# Which biaxial strain in the (001) plane gives MgTiO3 (C2/m) the density we want

So for MgTiO3 (C2/m), we're looking for the biaxial strain in the (001) plane where the density comes out at 3.686 g/cm³, within 0.006 g/cm³. The runs are MACE-MPA-0+D3(BJ), done in MACE 0.3.16. We can't pick any setting we like. We can run at 0, +1, +2 and +3 %, and only there.

We start at 0 %. That gives 3.770 g/cm³. The last value was too high. We know stretching a crystal usually lowers its density. That tells us the side to search. +2 % is next, and it gives 3.684 g/cm³. That is close enough to 3.686 g/cm³. The search is done after two runs. Between the runs, an interpolation puts exactly 3.686 g/cm³ near +1.95 %.